Question: at which biaxial strain in the (111) plane does the density of RuSi (P2_13) reach 8.318 g/cm³, within 0.010 g/cm³? Calculations with r2SCAN in the unnamed plane-wave code answer it. Runs are available only at -0.75, 0, +0.75 and +1.5 %.

Starting at +0.75 % gives 8.150 g/cm³. Current value: too low. It is known that stretching a crystal usually lowers its density. That points to 0 %, which gives 8.238 g/cm³.

A linear estimate from the last two runs puts the target at about −0.68 %. The next run is at −0.75 %, the nearest setting. Result: 8.325 g/cm³. That is close enough to 8.318 g/cm³. Search done after three runs.